# Matching a target minimum direct gap within a set of crystals of space group Cm

The question addressed is which of 10 crystals of space group Cm reaches a minimum direct gap of 1.45 eV, within 0.04 eV. The minimum direct gap is obtained candidate by candidate from r2SCAN+D3(BJ) calculations in GPAW 26.7.0. For all candidates, the mean atomic mass is available in advance, as shown below.

| candidate | mean atomic mass (u) |
|---|---|
| Hf4Se3S5 | 92.6 |
| Y2Bi2Te3Se3 | 121.5 |
| InSb3Te6 | 124.6 |
| Ga2In4TeSe5 | 93.4 |
| BiSb5Te9 | 131.1 |
| BiSbSe3 | 113.5 |
| ZrHfSe3S | 89.8 |
| In8Se5S3 | 88.1 |
| Sn2Se3S | 84.4 |
| Ga5InS6 | 54.6 |

The choice of candidates is guided by earlier results for crystals of space group Cm, in which a higher mean atomic mass mostly accompanies a smaller minimum direct gap. The first calculation, for ZrHfSe3S, gives 0.79 eV. Since the result is too low, the search moves to a lower mean atomic mass. The candidate Sn2Se3S, whose mean atomic mass is 84.4 u, gives 1.27 eV. As the result falls short of the target, the next candidate should have a lower mean atomic mass. Ga5InS6, at 54.6 u, is chosen and yields 2.00 eV. No untried candidate has a mean atomic mass between 54.6 u and 84.4 u, which is the range indicated by the results so far and by the rule guiding the search. The search is therefore closed after three runs. The closest result was 1.27 eV, for Sn2Se3S.